Take Ti4FeS8 (C2/m). We change its pressure until the density is 4.12 g/cm³, within 0.02 g/cm³. The calculations are PBEsol, done in SIESTA 5.4.2. Nothing between the listed points is computed. The available settings are 0, 2.5, 5 and 10 GPa.

Start with 0 GPa. The value comes out at 4.01 g/cm³.

Right now we are too low. From physics, pressure raises the density. So the next run should use 2.5 GPa. That run gives 4.12 g/cm³.

That result falls inside the tolerance. The search ends here, with two runs in total.